# Finding the strain along [0001] under uniaxial stress that gives Al3Ga2InN6 (P3m1) a chosen mean nearest-neighbour distance

We want to find the strain along [0001] under uniaxial stress at which Al3Ga2InN6 (P3m1) has a mean nearest-neighbour distance of 1.920 Å, give or take 0.001 Å. To do so, we run calculations with PBEsol in VASP 6.6.1. It helps to keep in mind that the calculations cover just -3, -2, -1 and 0 %, and nothing beyond these settings.

At 0 %, the starting point, the result is 1.925 Å. With the current result too high, physics offers a clear hint: stretching a crystal usually moves its atoms apart. Following that hint, the search moves to -2 %, which gives 1.914 Å. The last two points, joined by a straight line, suggest about -0.9 %. So the next run is at -1 %, the nearest setting, with a result of 1.920 Å. The target of 1.920 Å has now been reached closely enough, and the search finishes after three runs.